**Locating the biaxial strain in the (001) plane that sets the volume per atom of RbKIBr (P4/mmm)**

Calculations with revPBE+D3 in GPAW 26.7.0 were used to find the biaxial strain in the (001) plane at which RbKIBr (P4/mmm) has a volume per atom of 48.646 Å³, within 0.200 Å³. The calculations are limited to 0, +1.2, +2.4 and +3.6 %.

At 0 %, the first calculation gave 47.643 Å³. So far the result is too low. It is known that stretching a crystal usually gives it more volume. The search therefore moves to +2.4 %. There the value is 49.677 Å³. The last two runs define a straight line that meets the target at roughly +1.2 %. The nearest setting we could use was +1.2 %, and it gave 48.658 Å³. This meets the tolerance. In total, the search required three runs.